This section records a search for the biaxial strain in the (001) plane at which the mean nearest-neighbour distance of ZrHf2NbO8 (Pmm2) equals 2.030 Å to within 0.002 Å. All runs used PET-OMAD-S in UPET 0.3.1. My runs can be set up at -2, -1, 0, +1 and +2 % and nowhere else.

A first calculation at +2 % gives 2.068 Å. So far the value is too high. Since stretching a crystal usually moves its atoms apart, I moved to +1 %, which gives 2.058 Å. A straight line through the two latest runs points to about -1.8 %. The nearest available setting is -2 %, where I obtained 2.029 Å. With 2.029 Å at -2 %, the target is met after three runs.

The table below lists all runs described above, in the order in which I made them.

| strain (%) | mean nearest-neighbour distance (Å) |
|---|---|
| 2 | 2.068 |
| 1 | 2.058 |
| -2 | 2.029 |